Finding the biaxial strain in the (11-20) plane that gives AlN (wurtzite) a target minimum direct gap

The target here is a minimum direct gap of 6.701 eV for AlN (wurtzite), accepted within 0.009 eV. Runs at different values of the biaxial strain in the (11-20) plane are calculated with DD-r2SCANH in VASP 6.6.1 until one meets it. The crystal structures used here were relaxed beforehand with r2SCAN. Only the settings -2.4, -1.6, -0.8 and 0 % can be computed.

Starting at 0 %, the calculation returns 6.552 eV. The first run used the setting at one end of the available range, and its result was too low. Only settings on one side of it remain, so the next run uses -0.8 %, which gives 6.630 eV.

A linear estimate from the last two results places the target near -1.53 %. The next run is therefore at -1.6 %, the closest setting available, and it gives 6.696 eV. With this result inside the tolerance, the workflow stops, having used three runs in total.